The question is which of 15 crystals of space group Fd-3m has a band gap of 2.692 eV, within 0.100 eV. The band gap is calculated one candidate at a time with LDA in GPAW 26.7.0. All calculations start from structures that PBE had already relaxed.

Below, the candidates are listed with their known mean atomic mass.

```json
[
  {"candidate": "CsW2Se6", "mean atomic mass (u)": 108.3},
  {"candidate": "CsMo2Se6", "mean atomic mass (u)": 88.7},
  {"candidate": "AlTlO2", "mean atomic mass (u)": 65.8},
  {"candidate": "NaIn", "mean atomic mass (u)": 68.9},
  {"candidate": "AuO2", "mean atomic mass (u)": 76.3},
  {"candidate": "Ge2Bi2O7", "mean atomic mass (u)": 61.4},
  {"candidate": "RbAlO2", "mean atomic mass (u)": 36.1},
  {"candidate": "Co3S4", "mean atomic mass (u)": 43.6},
  {"candidate": "Y2Hf2O7", "mean atomic mass (u)": 58.8},
  {"candidate": "Pb2SeS", "mean atomic mass (u)": 131.4},
  {"candidate": "Y2Zr2O7", "mean atomic mass (u)": 42.9},
  {"candidate": "SiO2", "mean atomic mass (u)": 20.0},
  {"candidate": "KAlO2", "mean atomic mass (u)": 24.5},
  {"candidate": "NiIr", "mean atomic mass (u)": 125.5},
  {"candidate": "CuO2", "mean atomic mass (u)": 31.8}
]
```

Among crystals of space group Fd-3m, a higher mean atomic mass mostly goes with a smaller band gap. The search uses this rule to choose the next candidate.

The search begins with AlTlO2, which gives a band gap of 2.065 eV.

The result falls short of the target. So we choose Ge2Bi2O7, whose mean atomic mass is lower at 61.4 u. Its result is 1.930 eV.

Contrary to expectation, Ge2Bi2O7 moved the result away from the target. The mean atomic mass is only a rough guide. To raise the result, we pick Co3S4, whose mean atomic mass is lower at 43.6 u. The calculation gives 0.000 eV.

Against the trend, Co3S4 gives a result further from the target. The search goes on, with mean atomic mass as a guide but not a rule. A crystal with a lower mean atomic mass is needed because the last value is too low. The choice falls on SiO2 (mean atomic mass 20.0 u), which gives 5.243 eV.

The target is estimated at a mean atomic mass of about 31.5 u by a straight line through the last two points, and CuO2, with 31.8 u, is the closest remaining choice. It gives 0.000 eV.

A straight line through the last two results puts the target at a mean atomic mass of about 25.7 u. Of the crystals left, KAlO2 comes nearest with 24.5 u, and it gives 2.694 eV.

The tolerance is met by this crystal. The search took six runs in total.